Question: which biaxial strain in the (001) plane brings the mean nearest-neighbour distance of GaP (zinc blende) to 2.3476 Å, within 0.0010 Å? Method: PBEsol in VASP 6.6.1. No setting other than -2.25, -1.5, -0.75 and 0 % is open for a run.

The first run, at 0 %, gives 2.3535 Å. The value so far is too high. It is known that stretching a crystal usually moves its atoms apart. The next setting is therefore -1.5 %. It gives 2.3406 Å.

The next setting comes from a straight line through the last two runs, which gives about -0.69 %. The nearest available choice is -0.75 %. The run there gives 2.3470 Å. The result meets the target within the tolerance. No further runs are needed.

The following table collects the runs discussed above, from first to last.

```
strain (%)  mean nearest-neighbour distance (Å)
0                                        2.3535
-1.5                                     2.3406
-0.75                                    2.3470
```